## Tuning the minimum direct gap of BaTiO3 (cubic perovskite) through the shear strain between [001] and [110]

At which shear strain between [001] and [110] does the minimum direct gap of BaTiO3 (cubic perovskite) reach 1.85 eV, to within 0.01 eV? Calculations with PBEsol in Quantum ESPRESSO answer the question. The available runs cover 0, +0.75, +1.5 and +2.25 % and nothing in between.

A first run at 0 % returns 1.89 eV.

An extreme setting was tried first, and the result was too high. The settings on the far side of it do not exist, so the search turns to +1.5 %. This run gives 1.82 eV.

The last two results, joined by a straight line, suggest about +0.86 %. At +0.75 %, the nearest setting on offer, the value is 1.85 eV.

This result falls inside the tolerance, and the search stops here.